Using PBE in VASP, the formation energy was computed candidate by candidate to find, among 11 crystals that contain tungsten, one at −1.26 eV/atom within 0.03 eV/atom.

The following table lists the candidates together with their mean nearest-neighbour distance, taken from earlier calculations.

| candidate | mean nearest-neighbour distance (Å) |
|---|---|
| Zr2WMoN4 (P-6m2) | 2.12 |
| NbWMo2 (P2/m) | 2.76 |
| Co2WTeO8 (P2) | 1.93 |
| CrWCN (R3m) | 2.04 |
| TaW6 (Fmmm) | 2.75 |
| Ta3Co2WMo3 (R3) | 2.68 |
| NbW2Mo2 (Cm) | 2.74 |
| NbWSi2Ge2 (Cmmm) | 2.68 |
| TaWB2 (R-3m) | 2.25 |
| HfTiW4 (F-43m) | 2.82 |
| NbW6 (Fmmm) | 2.75 |

For crystals that contain tungsten, earlier results indicated that the formation energy was mostly higher when the mean nearest-neighbour distance was larger. The choice of candidates followed this trend.

The search started with CrWCN and obtained −0.08 eV/atom.

As the result was too high, Co2WTeO8 followed, with a smaller mean nearest-neighbour distance of 1.93 Å. It gave −1.28 eV/atom.

The result met the target of −1.26 eV/atom within the tolerance, and this crystal was taken as the one sought.